For Zn3TeS2 (P3m1), the question is which biaxial strain in the (0001) plane gives an in-plane stress of −1.58 GPa, to within 0.30 GPa. It is answered with LDA calculations in SIESTA. The available settings are limited to -2, -1, +1 and +2 %.

Starting at +2 % gives 2.76 GPa.

Current value: too high. As more stretching needs more tensile stress, the search turns to −1 %, which returns −1.52 GPa. The result is close enough to the target, and no further runs are needed.